Question: what pressure gives BaZr2PbO6 (Amm2) a minimum direct gap of 4.443 eV, within 0.002 eV? The runs below use r2SCAN as implemented in GPAW 26.7.0. Runs are available at 0, 3, 6, 9 and 12 GPa and at no other settings.

The first run, at 0 GPa, gives 4.352 eV. My first run used the setting at one end of the range, and its result came out too low. That leaves only settings on one side, so I ran 3 GPa next, which gives 4.390 eV. A straight line through the last two runs reaches the target at about 7.2 GPa. The nearest available setting is 6 GPa, which gives 4.427 eV. The last step went the right way but not far enough, so I go on to 12 GPa. It gives 4.442 eV. This result lies within the tolerance of the target, and I stop after four runs.

Below are the runs described above, listed from first to last.

```
pressure (GPa),minimum direct gap (eV)
0,4.352
3,4.390
6,4.427
12,4.442
```